We search among 9 crystals of space group R-3m that contain platinum for one with an elastic constant C12 of 173.4 GPa within 7.0 GPa, computing one candidate after the other with SevenNet-0 in SevenNet.

Earlier calculations give the formation energy of each candidate, as the following table lists.

<table>
<tr><th>candidate</th><th>formation energy (eV/atom)</th></tr>
<tr><td>FeNi2Pt</td><td>0.0513</td></tr>
<tr><td>CdPtF6</td><td>−1.5571</td></tr>
<tr><td>Al4Ni2PtRu</td><td>−0.8187</td></tr>
<tr><td>CoNiPt4Ru2</td><td>0.1037</td></tr>
<tr><td>Fe2Co3Pt3</td><td>−0.1046</td></tr>
<tr><td>MgPtO2</td><td>−1.4117</td></tr>
<tr><td>Nb7Pt6</td><td>−0.4446</td></tr>
<tr><td>Fe2NiPt</td><td>0.0357</td></tr>
<tr><td>Sr2Pt3O8</td><td>−1.3346</td></tr>
</table>

We let earlier results guide the choice: for crystals of space group R-3m that contain platinum, the elastic constant C12 is mostly higher where the formation energy is higher. We start with MgPtO2, which gives 64.9 GPa. That is too low, so we take a crystal with a higher formation energy: Nb7Pt6, with −0.4446 eV/atom. It gives 173.5 GPa. With this the target 173.4 GPa is reached, and this crystal is our answer. The search uses two runs.